The biaxial strain in the (0001) plane at which GaIn3Se3S (P3m1) reaches the target minimum direct gap

The task is to determine the biaxial strain in the (0001) plane that brings the minimum direct gap of GaIn3Se3S (P3m1) to 0.593 eV ± 0.020 eV, by calculations with PBE+D3(BJ) in VASP. No setting other than -1, -0.5, 0, +0.5 and +1 % is available for a run.

Run one is made at 0 % and gives 0.401 eV.

The result lies below the target. To learn which way to move, a second run is made at −1 %. It gives 0.590 eV.

This meets the tolerance. The search is complete.